For ZrO (P-62m), the pressure is sought at which the lattice parameter a equals 5.1378 Å to within 0.0100 Å. The runs are done with CHGNet 0.3.0 in the chgnet package. The available settings are limited to 0, 5, 10 and 15 GPa.

The run at 0 GPa comes first and gives 5.3222 Å. So far the value was too high. The next setting, 5 GPa, lies on the side indicated by the fact that pressure usually shortens the lattice parameters. Its result was 5.2523 Å. A linear estimate points to roughly 13.2 GPa, so the next run is at the nearest setting, 15 GPa. It gives 5.0520 Å. By a straight line through the two latest values, the target lies at about 10.7 GPa. At 10 GPa, the nearest setting, the result is 5.1315 Å. This is within the tolerance. The search ends after four runs.

Below, each run appears in the order in which it was made.

```
pressure (GPa)	a (Å)
0	5.3222
5	5.2523
15	5.0520
10	5.1315
```